### A search of crystals that contain lithium for a given band gap

Goal: a band gap of 2.59 eV, within 0.10 eV, among 12 crystals that contain lithium. Candidates are run singly with PBE in GPAW. Crystal structures were relaxed beforehand with PBEsol.

The candidates, with their known mean atomic mass:

| candidate | structure | mean atomic mass (u) |
|---|---|---|
| LiGa2AgO4 | P3m1 | 40 |
| Li2MnF6 | P-31c | 20 |
| LiPt4Bi2P | P4/mmm | 155 |
| LiCo3O6 | C2/m | 28 |
| Li2NbBiS6 | R-3 | 51 |
| Li7NbO6 | R3 | 17 |
| Li2ScRhO4 | P-3m1 | 28 |
| LiNbS3 | R-3 | 39 |
| NaLiCrO4 | Cmcm | 21 |
| Li2O | Pn-3m | 10 |
| Li7TiO6 | R3 | 14 |
| LiGe2N3 | Cmc2_1 | 32 |

For crystals that contain lithium, earlier results link a higher mean atomic mass to a smaller band gap in most cases. This trend guides which candidate comes next.

Li7NbO6 is calculated first and gives 3.84 eV.

The result is above target. Next is Li2NbBiS6, with a higher mean atomic mass of 51 u, giving 0.00 eV.

To raise the value, NaLiCrO4 (mean atomic mass 21 u, so lower) is tried: 2.62 eV.

The target is met within the tolerance, and this crystal ends the search.